### Finding a suitable effective hole mass among crystals that contain molybdenum

The aim is to find, among 12 crystals that contain molybdenum, a crystal with an effective hole mass of 1.50 mₑ, allowing 0.02 mₑ. Calculations with GLLB-SC in GPAW are done for one candidate after another. All calculations start from crystal structures that were first relaxed with PBE+D3(BJ). Earlier calculations provide the minimum direct gap for all of the candidates, summarised in the table that follows.

| candidate | minimum direct gap (eV) |
|---|---|
| WMoTeSe3 (P2/m) | 1.358 |
| WMo3Se5S3 (P3m1) | 1.601 |
| WMoSe3S (P3m1) | 1.807 |
| Mo4Se7S (P3m1) | 1.250 |
| MoSeS (R3m) | 1.938 |
| Mo3SeS5 (Cm) | 1.772 |
| W3MoSe4S4 (P3m1) | 1.294 |
| W2Mo2TeSe7 (Pm) | 1.563 |
| WMoTe2Se2 (Pm) | 1.524 |
| WMo3S8 (Imm2) | 1.867 |
| Mo4Te3Se2S3 (Pm) | 1.233 |
| W2Mo2Se3S5 (Pm) | 1.638 |

Earlier results give a useful pointer here: among crystals that contain molybdenum, those with a larger minimum direct gap tend, in most cases, to have a smaller effective hole mass.

We begin with Mo3SeS5, for which the calculation gives 0.76 mₑ. Being below the target, this result leads us to Mo4Te3Se2S3, which has a smaller minimum direct gap of 1.233 eV. The calculation returns 1.49 mₑ. The search thus ends with this crystal, which matches the target of 1.50 mₑ within the tolerance. In total it took two runs.